## Tuning the lattice parameter a of La (P6_3/mmc) by pressure

The question addressed here is at which pressure the lattice parameter a of La (P6_3/mmc) equals 3.5980 Å to within 0.0030 Å. Calculations with PBEsol in VASP 6.6.1 are used to answer it. The available runs are restricted to the settings 0, 0.5, 1 and 1.5 GPa.

At 1 GPa, the first run yields 3.6182 Å. It is known that pressure usually shortens the lattice parameters. With the present value too high, the appropriate next setting is 1.5 GPa, and it gives 3.5990 Å. The value is within the tolerance of the target, so the search stops here, after two runs in total.